At which biaxial strain in the (110) plane does the band gap of Ba2ScGaO4F2 (I4/mmm) come to 3.476 eV, within 0.007 eV? We run LDA calculations in Quantum ESPRESSO to find out. At present the workflow accepts just the settings -1, -0.5, 0, +0.5 and +1 %.

The first result is 3.526 eV, at −0.5 %. This is too high, and one run does not show which way to go, so we make a second run at 0 %. It gives 3.497 eV. Drawing a straight line through the last two results, we expect the target at about +0.36 %. The closest setting we can use is +0.5 %, which gives 3.460 eV. Between 0 % and +0.5 %, which sit next to each other among the available settings, the result crosses 3.476 eV without either run landing within the tolerance. The search reports +0.5 % as the closest, at 3.460 eV. Linear interpolation gives about +0.28 %.

The next table summarizes all runs described above, in the order in which we carried them out.

```
strain (%)  band gap (eV)
−0.5                3.526
0                   3.497
0.5                 3.460
```